### Screening films that contain lead for a chosen work function

Our goal is to find, among 12 films that contain lead, a crystal with a work function of 4.209 eV, to within 0.040 eV. The work function is calculated with PBEsol in GPAW, one candidate at a time.

We start from what earlier calculations tell us about the mean nearest-neighbour distance of each candidate:

| candidate | crystal structure | film | mean nearest-neighbour distance (Å) |
|---|---|---|---|
| Pt4Si2GePb(001) | – | 7 Å, Pb at the surface | 2.442 |
| SiPbC2(11-20) | P3m1 | 8.5 Å | 1.991 |
| SiGe2Pb(11-20) | R3m | 10.4 Å | 2.488 |
| InPbTe2(110) | P4/mmm | 6.3 Å | 2.996 |
| Si3GeSn6Pb2(010) | – | 8 Å, Pb at the surface | 2.681 |
| Zn3Pb2(10-10) | – | 11 Å, Pb at the surface | 2.586 |
| Si2PbC3(11-20) | P3m1 | 4.9 Å | 1.851 |
| Sn2PbS3(11-20) | P-3m1 | 6.1 Å | 2.703 |
| SrIn2PbTe4(110) | – | 13 Å, Sr at the surface | 3.087 |
| Si5Pb(11-20) | P3m1 | 6.0 Å | 2.380 |
| LiPb(110) | CsCl type | 12.4 Å | 3.028 |
| BaMg2Pb2(100) | P4/nmm | 7.4 Å | 3.055 |

For films that contain lead, earlier results suggest that a larger mean nearest-neighbour distance mostly goes with a smaller work function. That tells us which candidate to try.

We begin with Si5Pb(11-20). The calculation gives 4.718 eV. Too high. InPbTe2(110), whose mean nearest-neighbour distance is 2.996 Å, is larger in mean nearest-neighbour distance and gives 4.233 eV. This is the one, so we stop the search here.